**A crystal with a chosen defect formation energy among caesium vacancies**

We search 11 caesium vacancies for a defect formation energy of 2.94 eV, within 0.10 eV, calculating one candidate at a time with PET-OMat-S in UPET. Known from earlier work, the maximum shift of a host atom of each candidate is shown below.

\begin{tabular}{lrrr}
\hline
candidate & crystal structure & defect & max. shift of a host atom (Å) \\
\hline
Cs2CdFeC6N6 & Fm-3m & Cs vacancy, cell of 31 atoms & 0.1 \\
Cs2BrCl & P4/mmm & Cs vacancy, cell of 31 atoms & 0.2 \\
CsKHCl & P4mm & Cs vacancy, cell of 31 atoms & 0.3 \\
CsTeSeO6 & Imma & Cs vacancy, cell of 35 atoms & 0.1 \\
Cs2PtC2 & P-3m1 & Cs vacancy, cell of 29 atoms & 0.3 \\
CsGeI3 & R3m & Cs vacancy, cell of 44 atoms & 0.2 \\
Cs2HfI6 & Fm-3m & Cs vacancy, cell of 35 atoms & 0.0 \\
CsRbZrCl6 & F-43m & Cs vacancy, cell of 35 atoms & 0.0 \\
CsAuSe & Cmcm & Cs vacancy, cell of 23 atoms & 0.5 \\
CsH & CsCl type & Cs vacancy, cell of 31 atoms & 0.3 \\
Cs4PBr & R-3m & Cs vacancy (next to 1 Br, 6 Cs and 3 P), cell of 23 atoms & 0.4 \\
\hline
\end{tabular}

Earlier results for caesium vacancies show that those with a larger maximum shift of a host atom mostly have a lower defect formation energy. This guides the choice among the candidates.

The first candidate is the Cs vacancy in Cs2HfI6, with a defect formation energy of 3.26 eV. Since the value exceeds the target, the Cs vacancy in CsTeSeO6 follows, with a larger maximum shift of a host atom of 0.1 Å. It yields 4.38 eV. The calculation for the Cs vacancy in CsTeSeO6 moved away from the target. The maximum shift of a host atom is therefore not the only guide, but the search goes on. Since the value exceeds the target, the Cs vacancy in Cs2PtC2 follows, with a larger maximum shift of a host atom of 0.3 Å. It yields 0.93 eV. The last value is too low. A smaller maximum shift of a host atom points to the Cs vacancy in Cs2BrCl, at 0.2 Å, which gives 2.89 eV. With a value this close to the target of 2.94 eV, this crystal is the answer, found after four runs.